Target: mean nearest-neighbour distance of Ba2TiSnO6 (P4/mmm) equal to 2.2007 Å, tolerance 0.0006 Å. Variable: strain along [001] under uniaxial stress. Method: SevenNet-0. Program: SevenNet. Runs are available only at the following settings: -2.4, -1.2, 0, +1.2 and +2.4 %.

At 0 %, the calculated value is 2.1966 Å.

Because stretching a crystal usually moves its atoms apart, and the value obtained so far is too low, the search moves to +2.4 %. This run gives 2.2006 Å. The tolerance is met. No further runs are made.